This section searches 15 crystals of space group I-42d for one with a band gap of 3.416 eV, within 0.100 eV, calculating one candidate at a time with r2SCAN in the unnamed plane-wave code. For each candidate, the table gives the known mean atomic mass.

| candidate | mean atomic mass (u) |
|---|---|
| ZnBeS2 | 34.6 |
| Ge2SnN4 | 45.7 |
| MgZnS2 | 38.5 |
| NaAlS2 | 28.5 |
| MgGeN2 | 31.2 |
| TlAgSe2 | 117.5 |
| CdSiBi2 | 139.6 |
| GaCuS2 | 49.3 |
| NaAlTe2 | 76.3 |
| In2SbAs | 106.6 |
| GaAuS2 | 82.7 |
| In2AsP | 83.9 |
| TaNbGa2O8 | 45.1 |
| CaSiP2 | 32.5 |
| CuBiS2 | 84.2 |

Since earlier results for crystals of space group I-42d show a smaller band gap mostly where the mean atomic mass is higher, the candidates are chosen with this in mind. The first candidate is Ge2SnN4, with a band gap of 1.496 eV. Since the result is too low, the next candidate has a lower mean atomic mass. NaAlS2, with 28.5 u, gives 4.356 eV. The last two results, joined by a straight line, point to a mean atomic mass of about 34.2 u. Taking ZnBeS2 (34.6 u), the closest remaining, gives 3.562 eV. The next candidate, MgZnS2, has a higher mean atomic mass (38.5 u), as the last result was too high. It gives 3.393 eV. The target of 3.416 eV is met within the tolerance by this crystal, and no further candidates are needed.